The aim is to identify, among 11 sheets that contain hafnium, one with an ionisation energy of 8.270 eV within 0.100 eV, and to this end the candidates are calculated one at a time with r2SCAN in VASP. The crystal structures used in these calculations had previously been relaxed with PBEsol.

Earlier calculations have already provided the band gap for every candidate, and these values are collected below.

```
candidate    band gap (eV)
Hf2Se3S                0.9
Zr2Hf4Se11S            0.8
Hf2SnS6                1.4
Zr2HfSnO8              3.4
HfSe2                  1.2
ZrHf2Se2S4             1.1
ZrHfO4                 5.1
HfS3                   1.4
HfMoSnS6               0.3
HfS2                   1.4
HfSnS4                 0.7
```

The choice of candidates is guided by earlier results for sheets that contain hafnium, in which the ionisation energy is mostly higher where the band gap is larger.

For the first candidate, HfS2, the result is 7.218 eV.

Since this is too low, a crystal with a larger band gap is taken next: Zr2HfSnO8, with a band gap of 3.4 eV, which gives 8.341 eV.

This crystal is therefore the one that was sought, and the search ends here.